Target: a volume per atom of 11.882 Å³ ± 0.050 Å³ for WSiC2 (P6_3mc). Setting varied: biaxial strain in the (0001) plane. Method: PBE in the unnamed code. Runs are available only at -1.5, 0, +1.5 and +3 %.

We begin at 0 % and obtain 11.776 Å³. The current value is too low, and stretching a crystal usually gives it more volume. This points to +3 % as the next setting. It gives 12.286 Å³. The results at 0 % and +3 % lie on either side of the target. The run at +1.5 % in between gives 12.033 Å³. The available settings do not reach 11.882 Å³ within the tolerance. It lies between the results for 0 % and +1.5 %, which are neighbours. 0 % is nearest, with 11.776 Å³. By linear interpolation, the target corresponds to about +0.6 %.